# Biaxial strain in its plane as a means of setting the band gap of NbIBrO (single layer)

At which biaxial strain in its plane does the band gap of NbIBrO (single layer) reach 0.79 eV, within 0.01 eV? Calculations with PBEsol in VASP are used to answer this. Calculations are available at -0.75, 0, +0.75 and +1.5 % and at no other settings.

Starting at 0 % gives a value of 0.72 eV. This is too low. Since a single run does not show in which direction to move, a second run is made at +1.5 %. It gives 0.79 eV. Since this falls within the tolerance, the search is complete.